Calculations with PET-OMat-S in UPET 0.3.1 were run to find the pressure that brings the density of Y2SeO2 (I4/mmm) to 5.355 g/cm³, within 0.020 g/cm³. For this search, the permitted settings are 0, 1.5, 3 and 6 GPa and no others.

A first run at 3 GPa results in 5.556 g/cm³. It is known that pressure raises the density. As the current value is too high, the next setting is 1.5 GPa, and it gives 5.461 g/cm³.

According to a straight line through the last two runs, about −0.2 GPa should meet the target. The run at 0 GPa, the closest setting, gives 5.364 g/cm³. Since the result falls within the tolerance of the target, the search ends.